The aim is to find the biaxial strain in the (0001) plane at which Si9Sn7 (R3m) has a volume per atom of 25.2 Å³, within 0.1 Å³. The runs were made with GFN1-xTB in tblite. Runs are possible at -4.5, -3, -1.5 and 0 %, and not at any setting in between.

At 0 %, the first run yields 26.5 Å³. It is known that stretching a crystal usually gives it more volume. As the value obtained so far is too high, the search moves to -3 %, and the result there is 25.5 Å³. A linear estimate from the last two results places the target near -3.9 %, so the next run is at -4.5 %, the closest setting. It gives 25.1 Å³. This is close enough to the target to fall within the tolerance, and the search finishes with three runs.